Finding the biaxial strain in the (001) plane that gives Ni2Cu3 (C2/m) a chosen mean nearest-neighbour distance

The aim is to find the biaxial strain in the (001) plane at which the mean nearest-neighbour distance of Ni2Cu3 (C2/m) reaches 2.411 Å, within 0.005 Å. Calculations with LDA in SIESTA are used to answer this. The choice is limited to -4.5, -3, -1.5 and 0 %, because runs were possible only at these settings.

At 0 %, the first calculation gives 2.444 Å. Up to this point the value was too high. It is known that stretching a crystal usually moves its atoms apart, so the search moved to −1.5 % and obtained 2.412 Å. This is within the tolerance, so the search ended after two runs.